Using PET-OMAD-S in UPET 0.3.1, we calculate the Young's modulus of 12 crystals of space group Pm-3m one after the other until one of them comes within 10 GPa of 230 GPa. The candidates and their mean nearest-neighbour distance, as known from earlier calculations, are these:

| candidate | mean nearest-neighbour distance (Å) |
|---|---|
| K4H3I | 3.167 |
| NaAg3Cl4 | 2.736 |
| Sc3GaSi | 2.659 |
| TaNb3C4 | 2.224 |
| ScAl3N4 | 2.094 |
| Sr3SbN | 2.778 |
| Zr3InN4 | 2.295 |
| Li4H3I | 2.504 |
| Sr3CaS4 | 2.948 |
| ZrIn3N4 | 2.327 |
| Na3LiBr4 | 2.913 |
| Cu3AgBr4 | 2.697 |

In crystals of space group Pm-3m, as earlier results show, the Young's modulus mostly decreases as the mean nearest-neighbour distance becomes larger. This served as our guide in the search. We start with Cu3AgBr4, which gives 27 GPa. The result is below the target. We therefore pick TaNb3C4, whose mean nearest-neighbour distance is smaller at 2.224 Å, and obtain 355 GPa. The next candidate is chosen with a straight line through the last two results, which meets the target at a mean nearest-neighbour distance of about 2.404 Å. This is closest to ZrIn3N4 (2.327 Å), which gives 233 GPa. That matches the target of 230 GPa, and the search stops after three runs.